We look for the biaxial strain in the (0001) plane at which InBSbP (R3m) has a minimum direct gap of 1.456 eV (to within 0.040 eV), using HSE06@PBE in GPAW 26.7.0. Structural relaxation was done separately, with PBEsol. Runs can be performed at -1.5, 0, +1.5 and +3 %, but not at any intermediate setting.

We start at 0 %, which gives 1.336 eV. That is below the target. A second run, at +1.5 %, gives 1.156 eV and shows the direction.

By a linear estimate the target lies near -1.0 %. The nearest setting we can use is -1.5 %, which gives 1.522 eV. The target of 1.456 eV lies between the results for -1.5 % and 0 %, which are neighbouring settings, but neither is within the tolerance. The closest is -1.5 %, with 1.522 eV. A straight line between the two results reaches the target at about -1.0 %.